Finding a suitable band gap among crystals that contain scandium

Which of 10 crystals that contain scandium has a band gap of 0.6 eV, to within 0.1 eV? We calculate the band gap for one candidate at a time, using PBE in Quantum ESPRESSO.

Before we begin, it helps to look at the mean nearest-neighbour distance of each candidate, known from earlier calculations.

| candidate | structure | mean nearest-neighbour distance (Å) |
|---|---|---|
| Sc2Ge2O7 | C2/m | 1.825 |
| Sc2MnS4 | spinel | 2.458 |
| La3Sc2InN6 | P3m1 | 2.414 |
| Mg3ScAg4 | Im-3m | 2.920 |
| Sc2CO | P-6m2 | 2.197 |
| Sc3FeC4 | Immm | 1.871 |
| ScInO3 | P3m1 | 2.130 |
| ScBBi2O6 | R3 | 1.821 |
| LaYSc2O6 | P4/mmm | 2.178 |
| ScZr3N | Cmcm | 2.397 |

Among crystals that contain scandium, a larger mean nearest-neighbour distance has mostly gone with a smaller band gap in earlier results, and this helps us decide what to try next. Our first calculation is for ScInO3, and it gives 2.1 eV. We are above the target, so we go to Sc2MnS4, whose mean nearest-neighbour distance is larger at 2.458 Å. This gives 0.6 eV. This is within the tolerance, so this crystal is the one we were looking for.